We look for the biaxial strain in the (100) plane that gives Sr2SnO4 (I4/mmm) an in-plane stress of -5.21 GPa, to within 0.50 GPa. Each run is a rigid-ion Morse calculation in LAMMPS. We may pick from -2, -1, +1 and +2 %. No other setting can be run.

Run one is at +1 %. It yields 2.26 GPa. We know that more stretching needs more tensile stress. The current value is too high. This points to -2 % as the next setting. The result is -5.28 GPa. It meets the tolerance. In total the search took two runs.